At which biaxial strain in the (0001) plane does the net spin moment per atom of Mn2Co4GeSb (R-3m) reach 1.31 μB, within 0.01 μB? We answer this with calculations using LDA in Quantum ESPRESSO. Runs are available at -3, -2, -1 and 0 % and at no other settings.

Our starting point is -3 %, which gives 1.22 μB. The value from the first run, made at the end of the range, is too low. The remaining settings all lie on one side, so -2 % comes next. It yields 1.27 μB. From a linear estimate through the last two runs we get about -1.2 %, so we run at the nearest available setting, -1 %. It gives 1.31 μB. That is within the tolerance, and no further runs are needed.